Which strain along [010] under uniaxial stress brings the maximum zone-centre phonon frequency without LO shift of Rb2Ni3S4 (Fmmm) to its target value

Our aim was to locate the strain along [010] under uniaxial stress at which Rb2Ni3S4 (Fmmm) has a maximum zone-centre phonon frequency without LO shift of 380.41 cm⁻¹, allowing a deviation of 0.40 cm⁻¹, and we did this through a series of PBEsol calculations in VASP. Only the settings -2.25, -1.5, -0.75 and 0 % were available for runs, and no values between them have been computed.

A first run at 0 % yielded 377.66 cm⁻¹.

After the first run, made at an extreme of the range, came out too low, the direction of the search was fixed, and the following run at −1.5 % produced 383.19 cm⁻¹.

From a linear estimate based on the last two runs we expected the target at about −0.75 %, so we ran at −0.75 %, the closest setting available, and obtained 380.28 cm⁻¹.

The result matches the target of 380.41 cm⁻¹ within the tolerance, and with three runs made the search was finished.